### Finding the strain along [110] under uniaxial stress that gives Ni3Pt3Sn2 (P-4m2) a target mean nearest-neighbour distance

Using PBEsol in VASP, we looked for the strain along [110] under uniaxial stress at which the mean nearest-neighbour distance of Ni3Pt3Sn2 (P-4m2) equals 2.676 Å to within 0.002 Å. Only the settings -2.4, -1.6, -0.8 and 0 % are available for runs, so the search is limited to these.

The search begins at -0.8 %, where the value is 2.686 Å. Our current value is too high. Physics points the way here: stretching a crystal usually moves its atoms apart. Following that, we moved to -1.6 % and obtained 2.676 Å. This lies within the tolerance of the target, so the search ends here, after two runs.